Calculations with PBE+D3(BJ) in the unnamed code were run on 8 sheets that contain selenium, one at a time, to find one whose interlayer binding energy reached 0.300 J/m² within 0.006 J/m².

Known from previous calculations, the layer spacing of the candidates was as follows.

```
candidate                              form  layer spacing (Å)
WSeS                    parallel, S over Se               6.84
GeSeS                  parallel, Se over Ge               5.99
ZnSnSe2                parallel, Se over Zn               7.86
InSe                   parallel, Se over In               8.33
GaInSe2          parallel, Se over a hollow               8.17
HfSe2      turned 180°, Se over a deeper Se               6.20
BiSbSe3             turned 180°, Se over Se              10.49
GaSe                turned 180°, Se over Se               8.59
```

Guide for the choice: in earlier results for sheets that contain selenium, those with a larger layer spacing mostly had a lower interlayer binding energy.

Run 1 was on GaSe. The interlayer binding energy came to 0.198 J/m². Since the value was too low, the next candidate needed a smaller layer spacing. HfSe2, at 6.20 Å, was run and gave 0.382 J/m². Linear estimate from the last two results: target at a layer spacing of about 7.27 Å. Closest remaining candidate was WSeS (6.84 Å). Result: 0.370 J/m². To bring the value down toward the target, a larger layer spacing was tried: GaInSe2, at 8.17 Å, which gave 0.295 J/m². That matched the target of 0.300 J/m² within the tolerance, and the search among crystals stopped here.